## Solution: choosing the biaxial strain in the (001) plane that gives Hg2TeS (P-4m2) its wanted in-plane stress

Sought is the biaxial strain in the (001) plane that brings the in-plane stress of Hg2TeS (P-4m2) to 0.41 GPa, to within 0.04 GPa, as calculated with PBEsol in the unnamed code. The setting must be one of -1, -0.5, +0.5 and +1 %, as no other runs are possible.

A first calculation at -1 % yields -0.43 GPa. The value so far is too low. Since more stretching needs more tensile stress, the next setting is +0.5 %, which gives 0.21 GPa. By a linear estimate from the last two runs, the target lies near +0.97 %. The closest setting available, +1 %, gives 0.41 GPa. Since this lies within the tolerance of the target value, no further runs are needed.

All runs described above are listed below in the order in which they were made.

| strain (%) | in-plane stress (GPa) |
|---|---|
| -1 | -0.43 |
| 0.5 | 0.21 |
| 1 | 0.41 |